We are looking for a crystal among 12 crystals of space group P-6m2 whose minimum direct gap is 1.345 eV to within 0.100 eV. The minimum direct gap is calculated for one candidate after another, using rSCAN in GPAW 26.7.0. Keep in mind that a different method, r2SCAN, was used to relax the crystal structures before these calculations were done.

The table below gives the known mean atomic mass of each candidate.

| candidate | mean atomic mass (u) |
|---|---|
| Sc2BeP2S | 32.16 |
| SrAgCO3F | 39.21 |
| Sc5GaN6 | 31.55 |
| BeAl2P2S | 26.16 |
| Lu2BeP2S | 75.49 |
| Mg3ZnO4 | 25.29 |
| Cd2SeS | 83.96 |
| Y5GaN6 | 49.86 |
| Zn2SeS | 60.45 |
| Ag2SnPbO4 | 75.71 |
| BeIn2P2S | 55.44 |
| KSrCO3F | 29.39 |

Among crystals of space group P-6m2, earlier results show that the minimum direct gap is mostly smaller when the mean atomic mass is higher. This guided which candidate we tried.

The calculation for Sc2BeP2S, the first candidate, gives 1.454 eV.

The result is above the target. Following the rule of thumb, we turn to a higher mean atomic mass and try Y5GaN6 (49.86 u), which gives 1.333 eV.

This is the crystal we were looking for, so the search ends here after two runs.